A formation energy of −1.80 eV/atom is wanted, within 0.08 eV/atom. The candidates are 13 crystals of space group P1. Each is calculated in turn, with PBEsol in VASP. Known values of mean atomic mass are given for all candidates in the following table.

```
candidate	mean atomic mass (u)
ZrVTeS7	49.4
GeSnTeS3	69.2
Al2GaInSe6	71.2
Ta3Nb3P2N4	78.3
Ga6Sb2As3P	76.5
AlGa2InSb3P	84.7
Ga2In2SbAsP2	78.5
Mg4ZrSi2SnN8	29.7
Ge2SnPbBi4Te10	143.5
K2Li8NbSbO10	23.1
In2CdSe3S	87.3
AlInSO2	41.2
Al5In3O12	33.6
```

For crystals of space group P1, earlier results indicate that mean atomic mass and formation energy mostly rise together. The candidates are chosen with this in mind.

A first calculation is made for Ge2SnPbBi4Te10. It gives −0.16 eV/atom.

The value is too high. The next candidate, Ga6Sb2As3P, has a lower mean atomic mass (76.5 u). For it, −0.24 eV/atom is obtained.

Too high a value is found. Next comes K2Li8NbSbO10, whose mean atomic mass is lower, at 23.1 u. The result is −2.10 eV/atom.

A straight line through the last two results puts the target at a mean atomic mass of about 31.7 u. Of the crystals left, Al5In3O12 comes nearest, with 33.6 u. It gives −2.51 eV/atom.

The rule of thumb fails for Al5In3O12. Its result lies further from the target. The mean atomic mass alone is not enough. The search proceeds. To bring the value up, GeSnTeS3 is chosen for its higher mean atomic mass (69.2 u). Result: −0.24 eV/atom.

A linear estimate points to a mean atomic mass of about 44.7 u. Among the remaining crystals, AlInSO2 is closest (41.2 u). For it, −1.77 eV/atom is found.

This is the crystal that was looked for, and the search ends.